**Searching crystals of space group P-3m1 for a target bulk modulus**

We search 9 crystals of space group P-3m1 for a bulk modulus of 75.8 GPa, allowing 7.0 GPa. One candidate at a time is calculated with PET-OMat-S in UPET. Earlier calculations give the mean nearest-neighbour distance of each candidate:

```
candidate  mean nearest-neighbour distance (Å)
CaMg2As2                                 2.751
FeNi2Pt                                  2.516
MnCo6                                    2.448
LiIrS2                                   2.470
ScTiAl2O6                                1.923
Au5Pd3Sn8                                2.798
Ti2CrN3                                  2.096
Hf2TiCN2                                 2.233
LaCd2Ge2                                 2.830
```

For crystals of space group P-3m1, earlier results link mean nearest-neighbour distance and bulk modulus: where the mean nearest-neighbour distance is larger, the bulk modulus is mostly lower. This trend guides the choice.

1. Starting with MnCo6, the bulk modulus comes out as 89.6 GPa.
2. This is too high, so the next candidate has a larger mean nearest-neighbour distance: LiIrS2, at 2.470 Å. It gives 75.9 GPa.

That meets the tolerance. The search ends here after two runs.